The transverse strain of VPt (Pmma) depends on the strain along [010] under uniaxial stress. Using r2SCAN in the unnamed plane-wave code, we search for the setting that brings it to 0.326 %, within 0.030 %. Calculations can be carried out only at the following settings: -1.6, -0.8, +0.8 and +1.6 %.

At +0.8 %, the calculation yields -0.168 %. It is known that a crystal that is stretched in one direction usually shrinks across it. With the present value too low, the search therefore continues with -1.6 %, and the result is 0.344 %.

Since this is within the tolerance, the search is complete. If one interpolates between the runs, the value 0.326 % itself corresponds to a setting of about -1.516 %.